Among crystals that contain oxygen, one crystal with the wanted minimum direct gap

Which of 9 crystals that contain oxygen has a minimum direct gap of 4.74 eV, within 0.10 eV? The minimum direct gap is calculated with RS-DDH in VASP, one candidate at a time. The crystal structures had been relaxed beforehand with a different method, HSE06. Known values of the mean atomic mass for the candidates are as follows.

| candidate | structure | mean atomic mass (u) |
|---|---|---|
| La2MgTiO6 | R-3 | 44.6 |
| NaNbO3 | P4mm | 32.8 |
| Bi2SO2 | Pnnm | 96.4 |
| Li8ZrSnO8 | Amm2 | 21.9 |
| MgSnO3 | R-3 | 38.2 |
| SrSnO3 | Pnma | 50.9 |
| SiO2 | P3_221 | 20.0 |
| La2MgHfO6 | R-3 | 57.7 |
| LaInO3 | cubic perovskite | 60.3 |

For crystals that contain oxygen, previous results indicate that the minimum direct gap is mostly smaller where the mean atomic mass is higher. Candidates are chosen accordingly.

For the first candidate, La2MgHfO6, the minimum direct gap is found to be 6.86 eV. The value lies above the target. The next candidate has a higher mean atomic mass: Bi2SO2, at 96.4 u, which gives 1.98 eV. The result falls short of the target, so the search turns to a lower mean atomic mass. With LaInO3, whose mean atomic mass is 60.3 u, the value is 4.74 eV. This matches the target of 4.74 eV within the tolerance, so the search is complete.